## Screening crystals that contain vanadium by formation energy

Among 12 crystals that contain vanadium, we look for a formation energy of -0.761 eV/atom, with a tolerance of 0.050 eV/atom. The formation energy is calculated with PBEsol in GPAW, one crystal after another. From earlier calculations, the candidates have the following mean nearest-neighbour distances.

```
candidate         mean nearest-neighbour distance (Å)
ZrHfV2O8 (P422)                                1.8864
VPt2Si3 (Pmc2_1)                               2.4332
VGa (Cmcm)                                     2.5088
YVAl6 (I4mm)                                   2.7545
TaVN2 (P-3m1)                                  2.1167
V5PbB2 (I4/mcm)                                2.2206
VSi3 (Pm-3n)                                   2.4344
V5SiB2 (I4/mcm)                                2.1722
VMoC (I-4m2)                                   1.9970
VRu (CsCl type)                                2.5763
V3Al2MoN2 (P3m1)                               2.1876
V2SeO2 (I4/mmm)                                2.1658
```

In earlier results for crystals that contain vanadium, a larger mean nearest-neighbour distance usually came with a higher formation energy. The search makes use of this.

First we calculate VPt2Si3 and obtain -0.669 eV/atom.

We need a lower value, so we choose V5PbB2 with its smaller mean nearest-neighbour distance of 2.2206 Å. It gives -0.270 eV/atom.

With V5PbB2, we moved away from the target, which the rule of thumb did not predict. The mean nearest-neighbour distance alone does not decide the outcome. The search continues. Since the value is too high, we move to TaVN2, which has a smaller mean nearest-neighbour distance (2.1167 Å). The result is -1.127 eV/atom.

A straight line through the last two points reaches the target at a mean nearest-neighbour distance near 2.1611 Å. The best match left is V2SeO2, with a mean nearest-neighbour distance of 2.1658 Å, which gives -1.520 eV/atom.

This goes against the rule of thumb, since V2SeO2 moved away from the target. The mean nearest-neighbour distance is clearly not the only factor, and the search goes on. We need a higher value, so we choose V3Al2MoN2 with its larger mean nearest-neighbour distance of 2.1876 Å. It gives -0.726 eV/atom.

This crystal meets the target of -0.761 eV/atom, so the search stops after five runs.